Screening films with (11-20) faces for a target surface energy

The target is a surface energy of 0.52 J/m² within 0.10 J/m². Candidates are 10 films with (11-20) faces, calculated successively with PET-MAD-S 1.6 in UPET.

Earlier calculations give the mean nearest-neighbour distance of each candidate:

```
candidate,crystal structure,film,mean nearest-neighbour distance (Å)
MoSiC2(11-20),P3m1,7.8 Å,1.89
InAuTe2(11-20),P3m1,9.1 Å,2.72
Pb2TeSe(11-20),R-3m,4.5 Å,2.88
Ta6C2N(11-20),P312,8.1 Å,2.11
Al5Sb2P3(11-20),R3m,4.1 Å,2.36
PtSb2(11-20),P-3m1,7.9 Å,2.62
In2PN(11-20),P3m1,5.7 Å,2.21
Zn5Se2S3(11-20),R3m,7.9 Å,2.30
InCuO2(11-20),R3m,5.2 Å,1.92
Ti2C(11-20),R-3m,4.6 Å,2.04
```

Guided by earlier results, in which films with (11-20) faces with a larger mean nearest-neighbour distance mostly show a lower surface energy, the search proceeds accordingly.

In2PN(11-20) is tried first, with a surface energy of 0.69 J/m². The result exceeds the target. Next is Zn5Se2S3(11-20), with a larger mean nearest-neighbour distance of 2.30 Å, which yields 0.45 J/m². The search stops here: this is the crystal sought.